### Screening crystals that contain mercury for a target volume per atom

Among 15 crystals that contain mercury, the one with a volume per atom of 28.9 Å³, within 0.7 Å³, was sought by calculating one candidate after another with PBEsol in VASP. The mean atomic mass, already known for each candidate, is listed in the following table.

| candidate | mean atomic mass (u) |
|---|---|
| Cd2Hg8TeSeS8 (Pm) | 114.6 |
| GaAgHg2SeS3 (Cm) | 94.2 |
| Hg4Pb4SeS7 (Cm) | 120.9 |
| MgHg3Se4 (Pm) | 117.7 |
| Al2HgC2 (P-3m1) | 55.7 |
| CdHg4Te5 (Imm2) | 155.3 |
| CdHg3S4 (Pm-3m) | 105.3 |
| PrCdHg2 (Heusler) | 163.6 |
| Li2HgSnSe3S (Cm) | 75.3 |
| AlHg (WC type) | 113.8 |
| Hg2TeSe (P-4m2) | 151.9 |
| HgO (wurtzite) | 108.3 |
| Cu2HgGeTe4 (I-42m) | 113.8 |
| ZnHg2TeSe2 (Immm) | 125.4 |
| Mg3CdHg4O8 (Pm) | 69.7 |

Since earlier results for crystals that contain mercury mostly pair a higher mean atomic mass with a larger volume per atom, candidates were chosen with this in mind.

The search begins with GaAgHg2SeS3, which gives a volume per atom of 24.0 Å³.

Since the result lies below the target, the next candidate has a higher mean atomic mass. It is MgHg3Se4, at 117.7 u, and it gives 28.3 Å³.

This crystal meets the target within the tolerance and ends the search.